Finding a target density among crystals of three elements

Which of the 12 crystals of three elements reaches a density of 2.45 g/cm³, within 0.30 g/cm³? The candidates are calculated in turn with PBEsol, using Quantum ESPRESSO.

Each candidate's mean atomic mass is available beforehand and is shown in the table.

| candidate | structure | mean atomic mass (u) |
|---|---|---|
| Hf4Ti4C5 | C2/m | 74 |
| Y2AuO4 | I4/mmm | 63 |
| CdHg4Te5 | R3m | 155 |
| Cu3AsSe4 | I-42m | 73 |
| K5ICl4 | R-3m | 46 |
| HgPd2Te3 | P-3m1 | 133 |
| YMgTl | P-62m | 106 |
| Ga3AlN4 | P-43m | 37 |
| ReW3O12 | P4/mmm | 58 |
| Hg3PbTe4 | Cm | 165 |
| Mg2SeS | I-42d | 40 |
| Tl2IBr | P4/mmm | 154 |

In earlier results for crystals of three elements, the mean atomic mass and the density mostly rise together: a higher mean atomic mass goes with a higher density. This is used to select the next candidate. Starting with Hg3PbTe4, the density is found to be 7.98 g/cm³. This is too high, so a crystal with a lower mean atomic mass is chosen next: K5ICl4, with a mean atomic mass of 46 u. It gives 2.38 g/cm³. With this value the target of 2.45 g/cm³ is met within the tolerance, and this crystal is taken as the one sought.